I searched for the pressure that gives Ca2LiLaTi4O12 (I4/mmm) a minimum direct gap of 1.92 eV, accepting a deviation of 0.01 eV. All runs used LDA with VASP 6.6.1. It should be said that the calculations are restricted to 0, 4, 8 and 16 GPa.

At 0 GPa, the calculation gives 1.90 eV. An extreme setting was used first, and the value it produced is too low. The remaining options are all on one side, so the next run is at 8 GPa, with the result 1.95 eV. Drawing a straight line through the two most recent points puts the target near 3.2 GPa, so the next run is at 4 GPa, the closest setting available, and it yields 1.93 eV. That is close enough to the target of 1.92 eV, and the search concludes after three runs.